A survey of point defects in crystals that contain tungsten for a chosen change in volume per atom

Which of 9 point defects in crystals that contain tungsten has a change in volume per atom of −1.340 %, within 0.090 %? To find out, the change in volume per atom is calculated for one candidate at a time with rev-vdW-DF2 in VASP 6.6.1. From earlier calculations, we know the distance to the site's neighbours of each candidate. The values are collected in the table below.

| candidate | crystal structure | defect | mean distance to neighbours (Å) |
|---|---|---|---|
| ReW2MoSe8 | Pmm2 | P-doped, cell of 24 atoms | 2.44 |
| WMo3Te8 | P-6m2 | Sb-doped, cell of 36 atoms | 2.75 |
| W3MoTe8 | Imm2 | 12.5% Bi | 2.90 |
| WSeS | Pm | 12.5% Cl | 2.54 |
| TaWSeS3 | P3m1 | Bi-doped, cell of 36 atoms | 2.96 |
| NbWTe2S2 | P-6m2 | 25% P | 2.45 |
| TaW3Te2S6 | P3m1 | 12.5% Sb | 2.80 |
| TaWTe4 | P-6m2 | 25% Sc | 2.86 |
| W2Te3Se | P3m1 | Sb-doped, cell of 24 atoms | 2.79 |

For point defects in crystals that contain tungsten, earlier results suggest that the distance to the site's neighbours and the change in volume per atom tend to rise together: a larger distance to the site's neighbours mostly comes with a larger change in volume per atom. This guides the choice of candidates.

1. Taking Bi-doped TaWSeS3 first, we obtain 0.838 %.
2. Since the value lies above the target, we turn to a crystal with a smaller distance to the site's neighbours, namely WSeS with 12.5% Cl with 2.54 Å, and obtain 0.015 %.
3. Being above the target, the result points toward a smaller distance to the site's neighbours, so we calculate P-doped ReW2MoSe8 (2.44 Å) and find −2.208 %.
4. If the last two results are joined by a straight line, the target falls at a distance to the site's neighbours of about 2.48 Å. The nearest candidate still available is NbWTe2S2 with 25% P, at 2.45 Å, with a result of −1.340 %.

With that, the search is over, since this crystal matches the target within the tolerance after four runs.